This section describes a search over 8 crystals that contain tin. The target is a minimum direct gap of 0.83 eV, with a tolerance of 0.05 eV, and each minimum direct gap is computed with PBE in GPAW 26.7.0, one candidate at a time. We took the structures as relaxed with rev-vdW-DF2 and did not relax them again.

The table below lists the mean atomic mass of each candidate, which is already known.

```
candidate	structure	mean atomic mass (u)
Sn2O3	Cmcm	57
GeSnO2	P4/nmm	56
SnTe	zinc blende	123
GeSnTeSe	Pmc2_1	99
Sn2SbS2Br3	Cmc2_1	83
HfSn2Se6	P-3m1	99
SrSnS3	R3m	61
SnF2	P2_12_12_1	52
```

In crystals that contain tin, as earlier results show, the minimum direct gap mostly decreases as the mean atomic mass becomes higher. This served as our guide in the search. We start with Sn2SbS2Br3, which gives 0.90 eV. Too high, so we move to a higher mean atomic mass. The candidate HfSn2Se6 has 99 u and gives 0.85 eV. Since this crystal meets the target, we stop here.